To identify which of 12 films that contain phosphorus had an ionisation energy of 5.5 eV within 0.1 eV, the candidates were calculated individually with PW91 in SIESTA. These calculations were performed on structures relaxed in advance with PBEsol. The following table records the band gap of the candidates, taken from calculations made earlier.

```
candidate         crystal structure                   film  band gap (eV)
Li3PS4(100)                   I-42m                  8.3 Å          2.093
K4ZnAsP(11-20)                  R3m                 14.1 Å          0.545
AlIn2P3(100)                  I-4m2                  8.1 Å          1.277
Si4PN3O2(110)                     –  9 Å, P at the surface          1.860
AlGa2AsP2(11-20)               P3m1                  5.9 Å          0.361
AlGa2P2N(100)                  Imm2                  3.6 Å          1.125
B2PN(11-20)                     R3m                  8.7 Å          0.236
In2SbP(11-20)                  P3m1                  4.4 Å          1.645
Pb2P2S7(001)                     C2                 21.8 Å          1.976
Ga2In2As3P(010)                  Cm                 10.3 Å          0.898
Al2PN(11-20)                   P3m1                  3.5 Å          2.616
AlInP2(11-20)                   R3m                  8.0 Å          1.456
```

Among films that contain phosphorus, a larger band gap had been found mostly to go with a higher ionisation energy in earlier results. The search made use of this trend.

The search began with AlIn2P3(100), which gave an ionisation energy of 5.2 eV. As the value fell short of the target, the next candidate was AlInP2(11-20), whose band gap was larger at 1.456 eV. The result was 5.5 eV. This crystal satisfied the requirement of 5.5 eV, and the search closed after two runs.